This section follows a search for the pressure that brings the Fermi velocity of Ni2SiGe (Heusler) to 6.871 ×10⁵ m/s, with a tolerance of 0.020 ×10⁵ m/s, based on LDA runs in GPAW 26.7.0. Runs are available at 0, 4, 8 and 12 GPa and at no other settings, which means the setting in question can only be one of these.

The search begins at 0 GPa, where the result is 6.558 ×10⁵ m/s. With the first run placed at an extreme setting and its result too low, the remaining choices all lay on one side of it. The search therefore continued with 4 GPa, and the result there was 6.672 ×10⁵ m/s.

A linear estimate from the last two results places the target near 11.0 GPa. The closest setting available is 12 GPa, where the value is 6.869 ×10⁵ m/s. This lies within the tolerance, so the search ends here after three runs.

The table below lists every run described above, in the order in which it was carried out.

```
pressure (GPa),mean Fermi velocity (×10⁵ m/s)
0,6.558
4,6.672
12,6.869
```